Search among crystals of space group Pm-3 for a set mean nearest-neighbour distance

Which of these 9 crystals of space group Pm-3 has a mean nearest-neighbour distance of 2.8076 Å, within 0.0100 Å? We calculate the mean nearest-neighbour distance one candidate at a time, using SevenNet-0 in SevenNet. The search starts from the known mean atomic mass of each crystal, listed here.

```
candidate  mean atomic mass (u)
V6AlSn                     56.4
Nb6AlGa                    81.8
Nb6BiSb                   111.0
Nb6GaPt                   102.8
V6AlGe                     50.7
V6SnPb                     78.9
Zr6ZnPt                   101.0
Nb6GaSn                    93.2
V6SiSn                     56.6
```

Guide for the choice: among crystals of space group Pm-3, a higher mean atomic mass has mostly come with a larger mean nearest-neighbour distance in earlier results. We start with Nb6AlGa. Result: 2.6759 Å. Too low. We choose Zr6ZnPt, with a higher mean atomic mass of 101.0 u. It gives 2.8103 Å. The target was 2.8076 Å. This crystal meets it, so the search stops.